For CoNi2PtSi4 (P2_1/m), we look for the biaxial strain in the (001) plane at which the volume per atom comes to 13.151 Å³ within 0.020 Å³. All runs use PBE and are done in VASP. Runs can be done at -1.6, -0.8, 0, +0.8 and +1.6 %, but not at any setting in between or beyond.

At 0 %, the first result is 12.913 Å³. The value we have is too low, and we know that stretching a crystal usually gives it more volume. That points us to +0.8 %. This run gives 13.028 Å³.

A straight line through the last two runs reaches the target at about +1.66 %. The nearest available setting is +1.6 %, which gives 13.142 Å³. That is close enough to the target of 13.151 Å³, so the search ends after three runs.